### Screening of crystals that contain sulfur for a chosen value of the transverse speed of sound

This search targets a transverse speed of sound of 2.22 km/s (within 0.10 km/s) among 12 crystals that contain sulfur. I calculate candidates one by one with PBEsol in VASP 6.6.1. Each candidate's mean atomic mass is known in advance, as listed in the following table.

| candidate | structure | mean atomic mass (u) |
|---|---|---|
| Pb2SeS | C2/m | 131 |
| Al2CS | P3m1 | 25 |
| RuS2 | Pa-3 | 55 |
| Zn3PbSe2S2 | Cmm2 | 78 |
| Ba2SrSO6 | Fm-3m | 49 |
| Li2LuBiS4 | C2/m | 66 |
| LiAgS | Cmcm | 49 |
| Hf2SiGeS2 | P-4m2 | 87 |
| ZnS | R3m | 49 |
| SnPb2Se2S | I4mm | 121 |
| NaLi5S3 | Imm2 | 17 |
| Li2ZnSiS4 | I-4 | 29 |

I guide the selection by a trend seen in earlier results for crystals that contain sulfur: a higher mean atomic mass mostly comes with a lower transverse speed of sound.

RuS2 is calculated first and gives 4.58 km/s. The value lies above the target, so I select Pb2SeS, with a higher mean atomic mass of 131 u. I find 1.97 km/s. A linear estimate from the last two points gives a mean atomic mass of about 124 u. I therefore calculate SnPb2Se2S, with 121 u the closest remaining, and get 2.00 km/s. The result falls short of the target. I therefore choose Hf2SiGeS2, whose mean atomic mass is lower at 87 u, and obtain 3.34 km/s. For a target of 2.22 km/s, the results so far narrow the expected mean atomic mass to the interval from 87 u to 121 u. None of the untried candidates lies within this interval, and the search therefore ends without a hit. The best result, obtained for SnPb2Se2S, was 2.00 km/s.